Selecting among crystals that contain calcium by elastic constant C13

The runs below search 13 crystals that contain calcium for one with an elastic constant C13 of 101.9 GPa, within 4.0 GPa. Candidates are taken in turn, and each is calculated with rigid-ion Morse in LAMMPS.

Earlier calculations supply the volume per atom of the candidates, and the table below gathers these values.

```
candidate,volume per atom (Å³)
CaZrAl2O6 (P4/mmm),9.82
BaCaSn2O6 (P4/mmm),13.48
Ba4CaO5 (I4/m),19.28
Ca2ZrTiO6 (P4/mmm),12.84
CaZnO2 (R-3m),11.26
SrCaSn2O6 (P4/mmm),13.20
Ca2ZnO3 (P-3m1),12.05
CaZn3O4 (P3m1),13.18
SrCaGe2O6 (P4/mmm),10.87
CaZnSn2O6 (R3),12.27
Sr2CaTi2O7 (I4mm),12.74
Ca2TiSiO6 (P4/mmm),10.50
Ca3TiCoO6 (R-3c),12.19
```

The choice of candidates followed a trend seen in earlier results for crystals that contain calcium, where a larger volume per atom mostly comes with a lower elastic constant C13. The search begins with CaZn3O4, and the calculation gives 94.5 GPa. The value falls short, so Sr2CaTi2O7 is calculated next, as its volume per atom of 12.74 Å³ is smaller. This gives 104.0 GPa. This crystal is therefore the one the search was looking for, found after two runs.